At which biaxial strain in the (010) plane does the minimum direct gap of MgZnSeS (Pmm2) reach 1.92 eV, within 0.02 eV? Calculations with PBE in GPAW 26.7.0 are used to find out. Runs can be done only at 0, +0.8, +1.6 and +2.4 %, and at no other settings.

The first run, at 0 %, gives 1.98 eV.

Run one used an extreme setting, and its value was too high. That leaves settings on one side only, and +0.8 % comes next, giving 1.96 eV.

A straight line through the last two runs reaches the target at about +2.40 %. The nearest available setting is +2.4 %, which gives 1.76 eV.

Since the target falls between the results at +0.8 % and +2.4 %, we try +1.6 %, which lies in between. The result is 1.86 eV.

Between +0.8 % and +1.6 %, two adjacent settings, the result passes 1.92 eV, yet neither one lands within tolerance. The nearest is +0.8 %, giving 1.96 eV. A linear estimate places the crossing near +1.12 %.